I am looking for the pressure at which the density of AlIr (CsCl type) comes to 13.489 g/cm³ (within 0.030 g/cm³), using PBE in Quantum ESPRESSO 7.5. Runs are possible only at 0, 2.5, 5 and 10 GPa, so the answer has to come from these settings.

At 0 GPa I get 13.262 g/cm³.

The value so far was too low. Since pressure raises the density, I moved to 2.5 GPa, on the side this points to, and obtained 13.404 g/cm³.

On a linear estimate through the last two runs, the target lies at about 4.0 GPa. I used 5 GPa, the nearest available, and obtained 13.540 g/cm³.

The results for 2.5 GPa and 5 GPa, two neighbouring settings, bracket the target of 13.489 g/cm³, but both are outside the tolerance, so the search ends without a match. My closest result is 13.540 g/cm³, for 5 GPa. A straight line between the two results meets the target at about 4.1 GPa.